The film height of CdH2O2 (single layer) as a function of biaxial strain in its plane, with a search for a target value

At which biaxial strain in its plane does the film height of CdH2O2 (single layer) reach 4.11 Å, within 0.01 Å? I answer this with r2SCAN calculations in VASP. My calculations cover -2, -1, 0, +1 and +2 % and nothing else.

At -2 %, the first result is 4.21 Å.

At the extreme setting used first, the computed value is too high. The remaining settings lie on a single side, and 0 % is taken next. It gives 4.14 Å.

The last two runs, joined by a straight line, point to about +0.9 %. I take +1 % as the nearest setting and obtain 4.11 Å.

It meets the target of 4.11 Å within the tolerance, so I made no further runs.